### Search across crystals that contain gallium for a given mean nearest-neighbour distance

Which of the 11 crystals that contain gallium has a mean nearest-neighbour distance of 2.677 Å, to within 0.030 Å? The mean nearest-neighbour distance is calculated for one candidate at a time with PET-OMat-S+D3(BJ) in UPET.

Below, the candidates are listed together with their mean atomic mass, which is known beforehand.

| candidate | mean atomic mass (u) |
|---|---|
| Ga2InSb3 (P3m1) | 103.26 |
| HfGa2MoO8 (Cm) | 45.16 |
| Al3Ga2InP6 (Pm) | 43.42 |
| Ga4Sb2AsP (P-4m2) | 78.54 |
| Li3GaN2 (I4_1/amd) | 19.76 |
| AlGaIn2P4 (Fmm2) | 56.28 |
| AlGa2InS6 (R3) | 47.36 |
| Ga3AlN4 (Cm) | 36.52 |
| GaTlTeSe (P-6m2) | 120.17 |
| GaIn2As2P (I-4m2) | 80.03 |
| MgGa2Se4 (R-3m) | 68.52 |

The search draws on a trend seen in earlier results for crystals that contain gallium, where a higher mean atomic mass mostly comes with a larger mean nearest-neighbour distance. First, HfGa2MoO8 is calculated, giving 1.878 Å. As the value falls short of the target, a crystal with a higher mean atomic mass is chosen next. This is GaTlTeSe, at 120.17 u, and the result is 2.696 Å. As this falls within the tolerance, the search ends with this crystal after two runs.